I want to know at what strain along [1-100] under uniaxial stress the volume per atom of CdZnS2 (P3m1) comes to 23.546 Å³, within 0.010 Å³, and I determine this from PBE calculations run in SIESTA. My runs are limited to -0.75, 0, +0.75 and +1.5 %.

A first calculation at 0 % yields 23.483 Å³.

The value so far is too low. Since stretching a crystal usually gives it more volume, I moved to +0.75 %, which gave 23.546 Å³.

That is within tolerance, so I stopped there.